The task is to find the biaxial strain in the (100) plane at which the volume per atom of Al2Cu (I4/mcm) reaches 14.467 Å³, within 0.040 Å³, using HSE06 calculations in the unnamed code. Only the settings -2.4, -1.2, 0, +1.2 and +2.4 % were available for the runs.

The first run, at 0 %, gives 14.761 Å³. So far the result is too high, and because stretching a crystal usually gives it more volume, the search moves to −2.4 %. There the calculation gives 14.239 Å³. Linear estimation from the last two runs gives about −1.4 %. At −1.2 %, the closest setting available, the result is 14.491 Å³. This is within the tolerance, and the search ends after three runs.